# Finding the biaxial strain in the (001) plane that gives Si3Ge2Sn (Imm2) its wanted in-plane stress

At which biaxial strain in the (001) plane does the in-plane stress of Si3Ge2Sn (Imm2) reach 1.093 GPa, within 0.200 GPa? Calculations with GFN1-xTB in tblite answer this. Only the settings -2.4, -1.2, +1.2 and +2.4 % are available for a run, and the search stays within them.

The first run, at -1.2 %, gives -1.263 GPa.

So far the value is too low. We know that more stretching needs more tensile stress. This points to +1.2 % as the next setting, and it yields 1.165 GPa.

This lies within the tolerance, so the search stops after two runs.

The runs suggest, by interpolation, that exactly 1.093 GPa lies at about +1.13 %.